## A crystal with a chosen ionisation energy among films with (100) faces

Which of 15 films with (100) faces has an ionisation energy of 9.006 eV, within 0.100 eV? The ionisation energy is calculated for one candidate at a time with SCAN in VASP 6.6.1. All structures were taken after a relaxation with PBE.

The candidates and their band gaps, as found in earlier calculations, are these:

```
candidate,crystal structure,film,band gap (eV)
Ga3InO6(100),–,"12 Å, In at the surface",2.5
Si5Ge(100),Imm2,"5.8 Å, H-capped",1.7
Na3HF2(100),C2/m,10.0 Å,4.1
In2SeS(100),Pmn2_1,4.1 Å,1.3
YAl3N4(100),C2/m,19.8 Å,1.4
ZnAs(100),Pbca,8.6 Å,1.0
SiO2(100),rutile,16.9 Å,5.3
ZrO2(100),P4_2/mnm,9.8 Å,4.4
SnSiO4(100),P-42_1m,9.1 Å,2.3
Al2Ga3Sb2As3(100),I-4m2,8.4 Å,0.9
HfO2(100),P4_2/mnm,12.1 Å,4.3
GaIn4As5(100),Imm2,8.6 Å,1.0
ZrHfO4(100),I-4m2,8.1 Å,4.4
VAlO4(100),I-4m2,7.4 Å,1.5
Al2O3(100),C2/m,17.4 Å,4.9
```

Within films with (100) faces, earlier results link a larger band gap to a higher ionisation energy in most cases. This points the search to the next candidate.

1. Starting with Ga3InO6(100), we obtain an ionisation energy of 7.059 eV.
2. This is too low, so a crystal with a larger band gap is next: ZrO2(100), with 4.4 eV. It gives 7.943 eV.
3. The result is below the target. We turn to SiO2(100), whose band gap is larger at 5.3 eV, and obtain 9.017 eV.

This result lies within the tolerance, which identifies the crystal being searched for.